**Finding the biaxial strain in the (001) plane that gives MgSn5O6 (P4mm) a chosen effective hole mass**

I tried to determine the biaxial strain in the (001) plane at which MgSn5O6 (P4mm) reaches an effective hole mass of 1.433 mₑ, allowing a deviation of 0.008 mₑ. All runs were done with SCAN in VASP. For the geometry of each crystal I used structures relaxed earlier with r2SCAN+D3(BJ). My calculations are limited to the settings 0, +0.75, +1.5 and +2.25 %.

I began with a run at +0.75 %, which gave 1.387 mₑ. With the value too low and only one point so far, I needed a second run to see the trend. At +2.25 % I got 1.471 mₑ. From a linear estimate based on the last two runs, the target should be at about +1.57 %. I ran the closest available setting, +1.5 %, and got 1.438 mₑ. The result is within the tolerance, which ended the search after three runs.